We looked for a crystal among 11 crystals of four elements whose effective hole mass is 1.7 mₑ, with a tolerance of 0.1 mₑ. Each candidate was calculated in turn with PBE in SIESTA 5.4.2. For each candidate, the band gap is known from previous calculations:

| candidate | band gap (eV) |
|---|---|
| Sr2HfSnO6 (Fm-3m) | 3.5 |
| MgZnCd2O4 (Pm) | 0.6 |
| Al2BAsP2 (Imm2) | 1.0 |
| Al2CuAgSe4 (Pc) | 1.1 |
| AlGaInP3 (Cm) | 1.5 |
| Al2GaSb2As (Imm2) | 0.5 |
| Mg2SiSnN4 (P2_1) | 2.2 |
| Pb3TeSeS (Imm2) | 0.5 |
| Li2ZrWO6 (R3) | 3.1 |
| Ba2Hf2SO5 (I4/mmm) | 2.1 |
| MgHf2ZnO6 (R3) | 4.1 |

To pick candidates, we used a trend from earlier results for crystals of four elements. There, a larger band gap mostly comes with a larger effective hole mass.

First we calculated AlGaInP3: 0.2 mₑ.

This is lower than we want, so we went to Sr2HfSnO6, whose band gap of 3.5 eV is larger. We get 1.2 mₑ.

That falls short of the target. Moving to a larger band gap, we tried MgHf2ZnO6 at 4.1 eV, which gives 1.7 mₑ.

This meets the target: MgHf2ZnO6 gives 1.7 mₑ, which is close enough to 1.7 mₑ. We needed three runs in total.